At which strain along [11-20] under uniaxial stress does the minimum direct gap of GaAlSb2 (R3m) hit 0.372 eV, within 0.010 eV? We find out by running PBE calculations in SIESTA 5.4.2. The geometries were taken as relaxed with PBEsol, a different method from the one used for these results. We can run the calculations at -4.5, -3, -1.5 and 0 % and at no other settings.

Starting point: 0 %, which gives 0.430 eV. Too high at the very first setting, which was already at the edge of the range. So the search can only continue on one side, and -3 % is the next stop. It returns 0.352 eV. Between -3 % and 0 % is where the target must be, so -1.5 % is next. That run gives 0.403 eV. Between -3 % and -1.5 % the result crosses 0.372 eV, but there is no setting in between, and neither end is close enough. We report -3 %, which gives 0.352 eV. A linear estimate places the target near -2.4 %.